# Screening crystals that contain nickel for a target density

Among 10 crystals that contain nickel, one with a density of 7.320 g/cm³ (tolerance 0.300 g/cm³) is sought. The density is calculated candidate by candidate using PBEsol in VASP 6.6.1. Each candidate's mean atomic mass is available beforehand and is given in the table.

```
candidate          mean atomic mass (u)
AlNiCu (I4mm)                        50
Ni6SbTe2 (I4mm)                      81
Ni3IrSi8 (P4/mmm)                    49
Ni2Pt (I4/mmm)                      104
Al2CoNi (R3m)                        43
V2GaNiN (P4/mmm)                     49
NiCu5 (P-6m2)                        63
ZnNiAuPd (P4_222)                   107
CoNi6Pt (Fm-3m)                      76
MnNi3PdPt3 (P4mm)                   115
```

In earlier results for crystals that contain nickel, those with a higher mean atomic mass have mostly had a higher density. This trend, which holds for crystals that contain nickel, is used to guide the choice.

The first calculation, for Ni6SbTe2, gives a density of 9.078 g/cm³. Since this lies above the target, the next candidate is NiCu5, with a lower mean atomic mass of 63 u. It gives 9.332 g/cm³. The result for NiCu5 moved away from the target, against the rule of thumb, so the mean atomic mass is not all that counts. As the result is too high, the search moves to a lower mean atomic mass, choosing Ni3IrSi8 (49 u). This gives 6.059 g/cm³. On a linear estimate, the target corresponds to a mean atomic mass near 54 u. Among the remaining crystals AlNiCu is closest, at 50 u, and its result is 7.048 g/cm³. That matches the target of 7.320 g/cm³, and the search stops after four runs.